For ZnSn2O3 (C2/m), where does the mean nearest-neighbour distance hit 2.1138 Å, to within 0.0004 Å, as we vary the biaxial strain in the (001) plane? We find out with PBEsol in VASP. We're limited here, because the only settings available for a run are 0, +1, +2 and +3 %.

Beginning at 0 %, the result is 2.1051 Å.

What we have so far is too low. Physics helps here: stretching a crystal usually moves its atoms apart. Following that, the next setting is +2 %, and it gives 2.1123 Å.

Right direction, not enough distance, so we push on to +3 %, which gives 2.1136 Å.

That is within the tolerance of the target, so the search stops here.